# Finding the biaxial strain in the (0001) plane that gives Cd8Te3Se5 (P3m1) a wanted volume per atom

At which biaxial strain in the (0001) plane does the volume per atom of Cd8Te3Se5 (P3m1) reach 28.7 Å³, within 0.1 Å³? To answer this, calculations with Stillinger-Weber in LAMMPS are run at several settings. For this question we are restricted to runs at -3, -2, -1 and 0 %.

The search opens with a run at −2 %, and the result is 29.1 Å³. The result up to this point is too high. It is known that stretching a crystal usually gives it more volume, so the setting has to be shifted accordingly, and with −3 % the calculation gives 28.7 Å³. This meets the target of 28.7 Å³ within the tolerance, and so the search is finished.